Among 10 crystals of space group Pn-3m, one with a density of 5.3 g/cm³, within 0.3 g/cm³, is sought. Calculations with PBE in GPAW are run one candidate at a time.

The table below gives the mean atomic mass of each candidate, which is already known.

| candidate | mean atomic mass (u) |
|---|---|
| Au2S | 142.0 |
| KNa3O2 | 23.3 |
| Hg2S | 144.4 |
| Mg3Bi2 | 98.2 |
| Zn3P2 | 51.6 |
| Hg3Bi2 | 203.9 |
| In2S | 87.2 |
| Mg3P2 | 27.0 |
| Zn3Bi2 | 122.8 |
| Cd3Bi2 | 151.0 |

We choose candidates using a trend in earlier results for crystals of space group Pn-3m. In these, the density is mostly higher when the mean atomic mass is higher. For Mg3P2, the first candidate, the calculated density is 2.1 g/cm³. Too low. A crystal with a higher mean atomic mass is next. Mg3Bi2 has 98.2 u and gives 5.1 g/cm³. With 5.1 g/cm³, Mg3Bi2 meets the target. In total, two runs were made.